At what pressure does the mean nearest-neighbour distance of HfO2 (P4_2/nmc) come to 2.070 Å (within 0.002 Å)? To find out, we ran MACE-MPA-0+D3(BJ) calculations in MACE. Only a fixed set of settings is available for runs, namely 0, 5, 10, 15 and 20 GPa.

The first result, at 0 GPa, is 2.063 Å. With the first run at one end of the range and its value too low, the remaining choices all lie on one side. Running 10 GPa gives 2.069 Å. With that, the result is inside the tolerance and no further runs are needed.